### Screening crystals of space group P-3m1 that contain arsenic for a target density of states near the Fermi level

The goal is a density of states near the Fermi level of 0.799 states/eV per atom, within 0.020 states/eV per atom. We test 11 crystals of space group P-3m1 that contain arsenic one by one, using PBEsol in GPAW 26.7.0. Earlier calculations give the mean nearest-neighbour distance of each candidate:

```
candidate   mean nearest-neighbour distance (Å)
CrFeAs2                                   2.413
As3Se2S                                   2.699
VCrAs2                                    2.479
NbMnAs2                                   2.472
VFeAs2                                    2.408
GaAl3As4                                  2.628
GaAlAs2                                   2.638
Al3AsP2                                   2.529
VMnAs2                                    2.448
AlInAs2                                   2.689
Sr2NbAsTe6                                2.976
```

This trend holds for crystals of space group P-3m1 that contain arsenic in earlier results: a larger mean nearest-neighbour distance mostly means a lower density of states near the Fermi level. It guides the next choice.

For Sr2NbAsTe6, the first candidate, the density of states near the Fermi level is 0.462 states/eV per atom.

Below the target, the search moves to a smaller mean nearest-neighbour distance and takes AlInAs2 (2.689 Å). This gives 0.372 states/eV per atom.

The value for AlInAs2 moved away from the target. Thus mean nearest-neighbour distance is not the only factor. We go on. Since the value is too low, we try VFeAs2. Its mean nearest-neighbour distance of 2.408 Å is smaller. The result is 0.928 states/eV per atom.

A straight line gives about 2.473 Å for the mean nearest-neighbour distance. Among the remaining crystals, NbMnAs2 (2.472 Å) is nearest. The result is 0.601 states/eV per atom.

By a straight line through the last two points, the target lies near a mean nearest-neighbour distance of 2.433 Å. We take VMnAs2, with 2.448 Å, and obtain 0.787 states/eV per atom.

The tolerance is met. The search is complete after five runs.